Which of the crystals that contain nitrogen has the wanted elastic constant C11?

Consider 12 crystals that contain nitrogen. Using PET-OMat-S in UPET 0.3.1, we calculate the elastic constant C11 candidate by candidate until one reaches 427.10 GPa within 20.00 GPa. Earlier calculations give the volume per atom of each candidate, as listed in the table below.

| candidate | structure | volume per atom (Å³) |
|---|---|---|
| In4AsP2N | R3m | 24.475 |
| Ti2PN | P4/mmm | 12.728 |
| Zr2CN | P4/mmm | 12.582 |
| VMo2N3 | P-6 | 10.305 |
| YAlN2 | P-6m2 | 14.153 |
| CrN | rock salt | 8.794 |
| NiSnN2 | P3m1 | 13.058 |
| TiW2CN2 | P-6m2 | 10.260 |
| AlB3P2N2 | P3m1 | 10.081 |
| Hf2Nb3N5 | P-6m2 | 11.416 |
| CaZnIN | R3m | 19.849 |
| In5Sb3N2 | R3m | 27.244 |

For crystals that contain nitrogen, earlier results indicate that volume per atom and elastic constant C11 mostly run against each other. A larger volume per atom tends to mean a smaller value of elastic constant C11, and we let this steer the search.

First we calculate CaZnIN and obtain an elastic constant C11 of 111.00 GPa. The value lies below the target, so the next candidate should have a smaller volume per atom. We take TiW2CN2, with 10.260 Å³, and obtain 652.90 GPa. A linear estimate from the last two points places the target at a volume per atom of roughly 14.256 Å³. We therefore take YAlN2 (14.153 Å³), the nearest of those left, and obtain 176.00 GPa. The straight line through the two latest results meets the target at a volume per atom of about 12.103 Å³. Among the remaining crystals Zr2CN, with 12.582 Å³, is closest, and its result is 436.49 GPa. With this result the search ends, since the crystal matches the target of 427.10 GPa.